**Finding the biaxial strain in the (0001) plane at which NaNbO3 (R-3) reaches a set strain normal to the plane**

I want the biaxial strain in the (0001) plane that brings the strain normal to the plane of NaNbO3 (R-3) to −0.6 %, within 0.1 %, and I find it through vdW-DF2 calculations in VASP. The available settings are -2, -1, +1 and +2 %. I cannot run the calculation at any other value.

The first run, at −2 %, gives 1.3 %. At this point the result was too high. It is known that a crystal that is stretched in a plane usually gets thinner across it, so the next run used +1 % and gave −0.6 %. This result is close enough to the target of −0.6 %, and I end the search after two runs.